### Setting the volume per atom of NbCu3Se2S2 (Cmm2) by varying the biaxial strain in the (001) plane

We look for the biaxial strain in the (001) plane that brings the volume per atom of NbCu3Se2S2 (Cmm2) to 22.50 Å³, allowing a tolerance of 0.04 Å³. The calculations use PBE in VASP. Calculations are available only at -1, -0.5, 0, +0.5 and +1 %, so the answer has to be one of these settings.

At 0 %, the starting point, the result is 22.34 Å³. Because stretching a crystal usually gives it more volume and the current value is too low, the search moves to +0.5 %. The result there is 22.53 Å³. That is close enough to 22.50 Å³, and the search stops after two runs. For the record, interpolating between the runs gives about +0.421 % as the setting for exactly 22.50 Å³.